Crystals of space group R3 that contain oxygen: screening by longitudinal speed of sound

Search among 8 crystals of space group R3 that contain oxygen for one with a longitudinal speed of sound of 6.08 km/s, with a tolerance of 0.10 km/s. The longitudinal speed of sound of each candidate is calculated in turn, with SevenNet-l3i5 in SevenNet 0.13.0. For guidance, the table gives the known mean atomic mass of every candidate.

| candidate | mean atomic mass (u) |
|---|---|
| ZrHf3Zn4O12 | 54.0 |
| YScAlBiO6 | 46.6 |
| MgCdSn2O6 | 47.0 |
| Sc3Al4GaO12 | 25.2 |
| MgZnSi2O6 | 24.2 |
| Y3Al4GaO12 | 31.8 |
| ScAl2GaO6 | 26.5 |
| ScGa3O6 | 35.0 |

Previous data on crystals of space group R3 that contain oxygen link a higher mean atomic mass to a lower longitudinal speed of sound in most cases, and that steers which candidate comes next.

For MgZnSi2O6, the first candidate, the calculated longitudinal speed of sound is 8.39 km/s.

With the value too high, YScAlBiO6 comes next for its higher mean atomic mass of 46.6 u, and it gives 6.04 km/s.

That matches the target within tolerance, and the search ends with this crystal.